## Determination of the biaxial strain in the (0001) plane at which Si3Ge (P3m1) attains a target minimum direct gap

It was to be determined at which biaxial strain in the (0001) plane the minimum direct gap of Si3Ge (P3m1) comes to 0.794 eV within 0.020 eV. Calculations were performed with PySCF at the PBEsol level. The crystal structures had been relaxed beforehand with r2SCAN. The accessible settings are restricted to -3, -2, -1 and 0 %, and no runs are possible at any other value.

The search was started at -3 %. The result was 1.018 eV. A value above the target was obtained in the first run, which used a setting at one end of the range. The search is therefore continued on the one remaining side, with -1 %. The result is 0.791 eV. The tolerance is met, and the search is concluded with two runs in total.